At which share of P replaced by As does the band gap of Mg2PBr (P-6m2) reach 0.58 eV, within 0.02 eV? We answer this with a series of PBEsol calculations in FLEUR. Because the runs could be performed only at 0, 33.3, 66.7 and 100 %, the search for the wanted value is restricted to these settings.

Starting at 33.3 %, the calculation returns 0.68 eV. The result lies above the target, and with only one run the direction is unknown, so a second run follows at 66.7 %, giving 0.61 eV.

The previous step moved toward the target without reaching it, so we continue to 100 %, which yields 0.53 eV. No setting reached the target. The neighbouring settings 66.7 % and 100 % bracket 0.58 eV, but neither result falls within the tolerance. The closer of the two is 66.7 %, at 0.61 eV, and a straight line between the two results reaches the target at about 79 %.

Taken together, the runs form the sequence shown in the table below, from first to last.

| share replaced (%) | band gap (eV) |
|---|---|
| 33.3 | 0.68 |
| 66.7 | 0.61 |
| 100 | 0.53 |